Searching crystals that contain barium for a chosen formation energy

Using PBEsol in Quantum ESPRESSO 7.5, we calculate the formation energy of 16 crystals that contain barium one at a time until one reaches -1.78 eV/atom, within 0.10 eV/atom. Each candidate's volume per atom is known from earlier calculations. These values are shown below.

| candidate | structure | volume per atom (Å³) |
|---|---|---|
| Ba4PtO6 | R-3c | 17.17 |
| Ba2SrCaNb4O12 | I4/mmm | 13.18 |
| Ba2TaFeO6 | P4/mmm | 13.22 |
| Ba3Zr2Nb2O12 | R-3m | 14.39 |
| BaTeO4 | F-43m | 20.89 |
| Ba2TaBiO6 | Fm-3m | 15.73 |
| Ba4ZrHfTi2O12 | I4/mmm | 13.55 |
| BaSrPb2O6 | P4/mmm | 15.38 |
| BaZr2SnO6 | Pmm2 | 14.51 |
| Ba2Si3Ge | Imm2 | 25.27 |
| Ba2BeN2 | I4/mmm | 19.98 |
| BaSrTa2O6 | P4/mmm | 13.26 |
| Ba3HfGeO7 | I4mm | 14.71 |
| BaSrHN | Cm | 20.46 |
| Ba2Ga2HgO6 | R-3m | 16.90 |
| Ba2ScBiO6 | Fm-3m | 14.59 |

The choice of candidates is guided by earlier results for crystals that contain barium, in which a larger volume per atom usually came with a higher formation energy. The search starts with Ba2Si3Ge, whose formation energy is found to be -0.43 eV/atom. Being above the target, this result leads us to Ba2BeN2, which has a smaller volume per atom of 19.98 Å³. The calculation returns -0.76 eV/atom. Since the value is too high, we move to a crystal with a smaller volume per atom, namely Ba2Ga2HgO6 at 16.90 Å³. Its result is -1.76 eV/atom. The search thus ends with this crystal, which matches the target of -1.78 eV/atom within the tolerance. In total it took three runs.